We are looking for a formation energy of 0.2832 eV/atom, within 0.0300 eV/atom, among 13 crystals that contain iron. The formation energy is calculated for one crystal at a time, with PBEsol in GPAW.

The candidates and their known mean atomic mass are as follows.

| candidate | structure | mean atomic mass (u) |
|---|---|---|
| MnFe2Co5Pt2 | P4mm | 85.1 |
| FeSiGe | Fmmm | 52.2 |
| FePd6Pt | P4/mmm | 111.2 |
| Sc2MnFeSi2 | P-4m2 | 42.8 |
| MnFePd6 | P4/mmm | 93.7 |
| Fe5CoCuPt | P4/mmm | 74.6 |
| Fe3Pb2 | R-3m | 116.4 |
| Al2FeCo4Mo | R-3m | 55.2 |
| Fe3NiP2 | Pmn2_1 | 48.0 |
| Mn3Fe3GeSn | P-6m2 | 65.5 |
| ScFe2RuO6 | R3 | 35.4 |
| ScFeS3 | cubic perovskite | 39.4 |
| Fe6CuSn4 | R-3m | 79.4 |

For crystals that contain iron, earlier results show the mean atomic mass and the formation energy mostly rising together, so a higher mean atomic mass suggests a higher formation energy. That guides our choice. Starting with MnFePd6, we get -0.1393 eV/atom. Being below the target, the result points to a higher mean atomic mass. For Fe3Pb2 (mean atomic mass 116.4 u), the calculation gave 0.2635 eV/atom. So this crystal is the one we were looking for.